## Substitution energy among point defects in crystals that contain nitrogen

Target: substitution energy of 3.145 eV, tolerance 0.200 eV, among 11 point defects in crystals that contain nitrogen. Substitution energy is computed per candidate, using PBE in Quantum ESPRESSO.

Distance to the site's neighbours of the candidates, from earlier calculations:

| candidate | crystal structure | defect | mean distance to neighbours (Å) |
|---|---|---|---|
| Ca2NCl | P-3m1 | C-doped, cell of 36 atoms | 2.5166 |
| WMoN2 | P3m1 | F-doped, cell of 32 atoms | 2.3887 |
| ZrNbN2 | P-3m1 | Se-doped, cell of 32 atoms | 2.4537 |
| ZnGeN2 | R3m | S-doped, cell of 28 atoms | 2.3577 |
| Ga3InN4 | P-43m | Zn-doped, cell of 32 atoms | 2.0331 |
| Ti3CN2 | P-3m1 | S-doped, cell of 24 atoms | 2.3478 |
| Al3InN4 | P3m1 | Zn-doped, cell of 32 atoms | 2.0164 |
| Sc3TiN4 | Pm-3m | In-doped, cell of 32 atoms | 2.3415 |
| YScGaN3 | P3m1 | S-doped, −3% biaxial strain in the (0001) plane, cell of 24 atoms | 2.4441 |
| ZrN | I4/mmm | Mo-doped, −0.75% biaxial strain in the (001) plane, cell of 32 atoms | 2.2975 |
| GaAlN2 | P3m1 | B-doped, cell of 36 atoms | 1.6633 |

The choice follows a trend seen before in point defects in crystals that contain nitrogen. A larger distance to the site's neighbours there mostly means a higher substitution energy.

Se-doped ZrNbN2 is run first and gives 4.296 eV. This is too high, so a crystal with a smaller distance to the site's neighbours comes next: Mo-doped ZrN, whose distance to the site's neighbours is 2.2975 Å. It gives 3.133 eV. Match found after two runs: this is the crystal that was sought.